# Screening of crystals of the WC type for minimum optical phonon frequency

The search seeks, among 11 crystals of the WC type, one with a minimum optical phonon frequency of 125.0 cm⁻¹ to within 20.0 cm⁻¹, calculating each candidate in turn with PBEsol in VASP. The table lists the mean nearest-neighbour distance of each candidate as obtained in earlier calculations.

\begin{tabular}{lr}
\hline
candidate & mean nearest-neighbour distance (Å) \\
\hline
AgRu & 2.699 \\
WSi & 2.509 \\
RuMo & 2.710 \\
FePd & 2.635 \\
TaC & 2.258 \\
AlHg & 2.913 \\
CdPt & 2.837 \\
AlNi & 2.460 \\
HfS & 2.579 \\
NbAl & 2.851 \\
TaN & 2.218 \\
\hline
\end{tabular}

Earlier results for crystals of the WC type show that those with a larger mean nearest-neighbour distance mostly have a lower minimum optical phonon frequency, which guides the choice of candidates.

Starting with CdPt, the result is 83.6 cm⁻¹.

Since the value is too low, RuMo follows, with its smaller mean nearest-neighbour distance of 2.710 Å. The result is 140.3 cm⁻¹.

This meets the target of 125.0 cm⁻¹ within the tolerance, so the crystal is the one looked for.